The question is which of the 15 crystals that contain tin reaches an elastic constant C13 of 36.3 GPa within 3.0 GPa. Each candidate gets its own calculation with MACE-MPA-0 in MACE. Earlier calculations give the volume per atom for each candidate. They are listed below.

```
candidate       structure  volume per atom (Å³)
Mg2Zn2GeSn3O12         R3                 11.40
CoPdSn4            P4/mmm                 21.78
GeSnS2             P4/mmm                 22.72
Sr3HfSnO7            I4mm                 14.81
Ge3Sn               P-6m2                 26.17
AgSnBi               R-3m                 30.16
ZrSn3S8              R-3m                 24.15
Mg2SnPBr3          P4/mmm                 26.16
Si9Sn                 R3m                 21.84
KGdSn2O6           P4/mmm                 13.53
SnPb2Se3            P-3m1                 29.35
Sn4PbSe5           I4/mmm                 28.17
MoSn2              I4/mmm                 19.56
Ge3Sn2C              P3m1                 22.68
MgSnAs2             I-42d                 28.44
```

Earlier results on crystals that contain tin give a trend. Where the volume per atom is larger, the elastic constant C13 is mostly lower. The choice of candidate follows it.

The search starts with MgSnAs2. The result is 45.8 GPa.

Since this exceeds the target, the search moves to a larger volume per atom. AgSnBi has 30.16 Å³ and gives 23.0 GPa.

A straight line through the last two results reaches the target at a volume per atom near 29.16 Å³. The closest candidate still left is SnPb2Se3 (29.35 Å³), which gives 36.0 GPa.

This is the crystal sought. The search took three runs.